Which of 14 crystals that contain palladium has a Young's modulus of 86.77 GPa, within 6.00 GPa? To answer this, we calculate the Young's modulus of one candidate after another with PET-OMat-S in UPET.

The formation energy of each candidate is known from earlier calculations and is listed in the following table.

| candidate | structure | formation energy (eV/atom) |
|---|---|---|
| Co3Ni2Pd2 | R3m | 0.074 |
| Pd5Pt | Pmmm | -0.019 |
| In4NiPd | P4/mmm | -0.264 |
| CuPd5Sn2 | Pmm2 | -0.447 |
| MnFeNi4Pd2 | P4/mmm | -0.101 |
| Ni3PdSi2Sn2 | Pm | -0.364 |
| Cu3Pd2 | R-3m | -0.032 |
| In2AuPd2 | P3m1 | -0.403 |
| Sr2Au3PdGe4 | I2_12_12_1 | -0.549 |
| Ni3Pd2PtSiGe2 | Pm | -0.454 |
| Fe3Ag4Pd3Pt2 | P2/m | 0.041 |
| MgPd3 | Cu3Au type | -0.483 |
| Co2Pd4SiGe2 | Pm | -0.391 |
| Zn4AuPd2Pt | Pmmm | -0.484 |

For crystals that contain palladium, earlier results indicate that the Young's modulus is mostly higher where the formation energy is higher. The choice of candidate is guided accordingly.

For Co2Pd4SiGe2, the first candidate, the Young's modulus is found to be 117.14 GPa.

The result exceeds the target. We therefore turn to Sr2Au3PdGe4, whose formation energy is lower at -0.549 eV/atom, and obtain 60.22 GPa.

The last two results suggest, on a straight line, a formation energy of about -0.475 eV/atom. We therefore calculate MgPd3, whose formation energy of -0.483 eV/atom is the closest remaining, and obtain 84.34 GPa.

The value is within the tolerance of the target, and this crystal is the one sought.